## Selection of a candidate from crystals that contain oxygen on the basis of mean nearest-neighbour distance

This section describes a search among 11 crystals that contain oxygen for a mean nearest-neighbour distance of 2.1070 Å (tolerance 0.0200 Å). Candidates were calculated sequentially with PBE in GPAW. For all candidates, the mean atomic mass is available beforehand, as listed below.

```
candidate   structure  mean atomic mass (u)
Bi2SO2          P-3m1                    96
Hf2FeCuO6          R3                    57
LaZnTlMoO6      F-43m                    60
LuAsO4       I4_1/amd                    52
ZrMoH2O6          R-3                    29
Ba3ZrTi2O9       Pmm2                    50
Ge3SnO4          Cmmm                    50
SrZrAl2O6         R32                    33
BaLaSn2O6         R32                    61
SrLaNiO4         Cmcm                    50
La2AlNiO6        C2/m                    46
```

Previous results for crystals that contain oxygen show a general tendency for the mean nearest-neighbour distance to be larger when the mean atomic mass is higher, and candidates were chosen with this in mind.

The first candidate is ZrMoH2O6, for which the mean nearest-neighbour distance comes out at 1.5716 Å.

The result is under the target, so we moved to LaZnTlMoO6, a crystal with a higher mean atomic mass (60 u). Its value is 2.1263 Å.

This is the crystal sought, identified after two runs.